### Adjusting the biaxial strain in the (001) plane to set the volume per atom of TiAlNi2 (Heusler)

The aim was to find the biaxial strain in the (001) plane that brings the volume per atom of TiAlNi2 (Heusler) to 12.102 Å³, within a tolerance of 0.010 Å³, on the basis of LDA calculations carried out in VASP 6.6.1. Runs can be carried out only at -1.6, -0.8, 0, +0.8 and +1.6 %, with no intermediate settings.

We began at 0 %, which yields 12.031 Å³. It is known that stretching a crystal usually gives it more volume. As the value reached so far is too low, the search moves to the side this points to, where +0.8 % gives 12.100 Å³. Since this is within the tolerance, the search is complete after two runs.